The target is a density of 5.416 g/cm³ for NaLi2Bi3S6 (C2/m), with a tolerance of 0.020 g/cm³. The setting varied is biaxial strain in the (010) plane. Each run is an r2SCAN calculation in the unnamed code. The choice of setting is limited to -1.5, 0, +1.5 and +3 %.

The search starts at 0 %. The result there is 5.296 g/cm³.

A value that is too low calls for a change of setting. It is known that stretching a crystal usually lowers its density. This points to -1.5 %. With -1.5 %, the value is 5.410 g/cm³. That is within the allowed distance from 5.416 g/cm³. The search is complete.